At what share of N replaced by C does the Debye temperature of ScN (rock salt) reach 877.54 K, to within 9.00 K? In this example we answer that question with PBE calculations in the unnamed code. Runs are possible at 0, 25, 50 and 75 %, and at no other settings in between or beyond these.

We begin at 75 %, which gives 691.93 K. As the first run was made at an end of the range and fell short, there is just one direction left to explore. Trying 25 % gives 822.04 K. Using a linear estimate based on the last two runs, the target should lie at about 4 %. We try 0 %, the nearest available setting, which gives 878.20 K. That falls within the tolerance, and the search is complete.